Tuning the density of Sr3Ru2O7 (I4/mmm) by biaxial strain in the (001) plane

Target: a density of 6.046 g/cm³ for Sr3Ru2O7 (I4/mmm), within 0.020 g/cm³. The setting varied is biaxial strain in the (001) plane, and the density is calculated with r2SCAN using VASP. Runs are available only at -2.4, -1.2, 0, +1.2 and +2.4 %.

A first calculation at −1.2 % returns 6.155 g/cm³. Current result: too high. It is known that stretching a crystal usually lowers its density. That points to +1.2 %, which gives 5.949 g/cm³. On a linear estimate the target lies at about +0.1 %. Running at the nearest available setting, 0 %, yields 6.056 g/cm³. That is within tolerance of the target, so the search stops here.

All runs described above are listed below in the order they were made.

| strain (%) | density (g/cm³) |
|---|---|
| −1.2 | 6.155 |
| 1.2 | 5.949 |
| 0 | 6.056 |